The mean nearest-neighbour distance of Ge2SiN4 (I-42d) as a function of biaxial strain in the (001) plane

At which biaxial strain in the (001) plane does the mean nearest-neighbour distance of Ge2SiN4 (I-42d) reach 1.767 Å, within 0.001 Å? Calculations with PBEsol in VASP 6.6.1 are used to answer this. Calculations are available at -2, -1, 0, +1 and +2 % and at no other settings.

The first run, at +2 %, gives 1.781 Å. So far the result is too high. It is known that stretching a crystal usually moves its atoms apart, and this points the search toward 0 %. The value there is 1.773 Å. Since the value moved towards the target without getting there, -1 %, further in the same direction, is tried next and gives 1.770 Å. Fitting a straight line to the last two runs gives an estimate of about -2.0 % for the target. With -2 % as the nearest available setting, the result is 1.767 Å. Here the result agrees with the target of 1.767 Å to within the tolerance, and the search closes after four runs.